Finding a crystal with a chosen net spin moment per atom among films with (11-20) faces

Here 8 films with (11-20) faces are checked one at a time for a net spin moment per atom of 0.788 μB, to within 0.008 μB, using PW91 in SIESTA. The structures come from an earlier relaxation with PBEsol. Earlier calculations give the density of states near the Fermi level for each candidate:

```json
[
  {"candidate": "Fe2Ni2AsP(11-20)", "crystal structure": "R-3m", "film": "3.7 Å", "DOS within 0.2 eV of the Fermi level (states/eV per atom)": 0.6},
  {"candidate": "MnPdTe2(11-20)", "crystal structure": "P-3m1", "film": "4.1 Å", "DOS within 0.2 eV of the Fermi level (states/eV per atom)": 0.7},
  {"candidate": "Co3Ni3Pd2Pt(11-20)", "crystal structure": "–", "film": "8 Å, Pt at the surface", "DOS within 0.2 eV of the Fermi level (states/eV per atom)": 1.2},
  {"candidate": "FeCo3Ni3Pd2(11-20)", "crystal structure": "–", "film": "8 Å, Fe at the surface", "DOS within 0.2 eV of the Fermi level (states/eV per atom)": 1.1},
  {"candidate": "Fe2TeSe(11-20)", "crystal structure": "P-6m2", "film": "7.8 Å", "DOS within 0.2 eV of the Fermi level (states/eV per atom)": 1.3},
  {"candidate": "CoNiPd(11-20)", "crystal structure": "–", "film": "8 Å, Pd at the surface", "DOS within 0.2 eV of the Fermi level (states/eV per atom)": 1.2},
  {"candidate": "FeMo2(11-20)", "crystal structure": "CdI2 type", "film": "8.7 Å", "DOS within 0.2 eV of the Fermi level (states/eV per atom)": 0.9},
  {"candidate": "InCo3Ni3Pd2(11-20)", "crystal structure": "–", "film": "8 Å, In at the surface", "DOS within 0.2 eV of the Fermi level (states/eV per atom)": 1.2}
]
```

In earlier results for films with (11-20) faces, the net spin moment per atom was mostly larger where the density of states near the Fermi level was higher. This helps decide which candidate to try.

The first candidate is FeMo2(11-20). Its net spin moment per atom comes out at 0.829 μB.

The result is too high. We move to MnPdTe2(11-20), whose density of states near the Fermi level is lower at 0.7 states/eV per atom, and get 0.789 μB.

Found it after two runs. The search ends.